I had 12 crystals that contain arsenic and wanted one with a maximum zone-centre phonon frequency without LO shift of 428.4 cm⁻¹, give or take 9.0 cm⁻¹. Using PET-OMat-S+D3(BJ) in UPET, I calculated the maximum zone-centre phonon frequency without LO shift for one candidate after another.

Before choosing, it helps to look at the mean nearest-neighbour distance of the candidates, which earlier calculations have already supplied. The table below gathers them.

| candidate | mean nearest-neighbour distance (Å) |
|---|---|
| Al4SbAsP2 (Pm) | 2.4116 |
| Ga4InSbAs4 (R3m) | 2.4965 |
| Ga2B2Sb2AsP (Pm) | 2.2195 |
| Ga2CdSiAs4 (I-42m) | 2.4234 |
| AlGa4As3P2 (R3m) | 2.3965 |
| Ga2CdSnAs4 (I-42m) | 2.5209 |
| Al4AsP3 (P-4m2) | 2.3763 |
| Al4GaSb4As (Cm) | 2.5808 |
| As2Te2S (R-3m) | 2.7484 |
| As2Te2Se (C2/m) | 2.6166 |
| GaAs (zinc blende) | 2.4617 |
| AlIn2As3 (Imm2) | 2.5168 |

To pick the next candidate, I leaned on a pattern seen in earlier results for crystals that contain arsenic: where the mean nearest-neighbour distance is larger, the maximum zone-centre phonon frequency without LO shift is mostly lower. I started with Ga2CdSnAs4, which gives 239.0 cm⁻¹. The result is below the target, so I picked Ga2B2Sb2AsP, whose mean nearest-neighbour distance is smaller at 2.2195 Å. It gives 585.5 cm⁻¹. By a straight line through the last two points, the target should lie at a mean nearest-neighbour distance near 2.3562 Å. I chose Al4AsP3 (2.3763 Å) and got 468.0 cm⁻¹. The linear estimate from the last two results is a mean nearest-neighbour distance of about 2.4291 Å. Ga2CdSiAs4, with 2.4234 Å, is nearest among those left and gives 386.1 cm⁻¹. A straight line through the last two results puts the target at a mean nearest-neighbour distance of about 2.3991 Å. Of the remaining candidates, AlGa4As3P2 comes nearest (2.3965 Å), and it gives 441.4 cm⁻¹. The result is above the target, so I picked Al4SbAsP2, whose mean nearest-neighbour distance is larger at 2.4116 Å. It gives 422.9 cm⁻¹. The result for Al4SbAsP2 is 422.9 cm⁻¹, close enough to 428.4 cm⁻¹, after six runs in total.